Which biaxial strain in the (0001) plane gives Bi2SbSe3 (P3m1) the mean nearest-neighbour distance we want

I search for the biaxial strain in the (0001) plane that gives Bi2SbSe3 (P3m1) a mean nearest-neighbour distance of 2.9137 Å, within 0.0020 Å. The runs use PBE+D3(BJ) in VASP 6.6.1. I can run the calculations at -1, 0, +1 and +2 % and at no other settings.

Starting at 0 %, I get a value of 2.9094 Å. So far the value comes out too low. I choose +1 % next because stretching a crystal usually moves its atoms apart, and it gives 2.9181 Å. Although 2.9137 Å falls between the results for the neighbouring settings 0 % and +1 %, neither of them comes within the tolerance, so the search ends without a match. Of the two, 0 % comes closest with 2.9094 Å, and interpolating linearly between them puts the target near +0.5 %.